Our goal was a band gap of 0.43 eV, within 0.01 eV, for AlSb (zinc blende). The question was which thickness of a film with (110) faces gave this, and we found out by calculation with PBEsol in VASP 6.6.1. We restricted ourselves to 6.5, 10.9, 15.2 and 19.6 Å, because no calculations could be carried out at any other setting.

At 15.2 Å, the first calculation gave 0.45 eV. The result was too high. With only one point we could not know which way to go, so a second run at 6.5 Å followed. It gave 0.00 eV. Between 6.5 Å and 15.2 Å the value had crossed the target. A run at 10.9 Å, between the two, gave 0.43 eV. This met the target of 0.43 eV within the tolerance, so we stopped.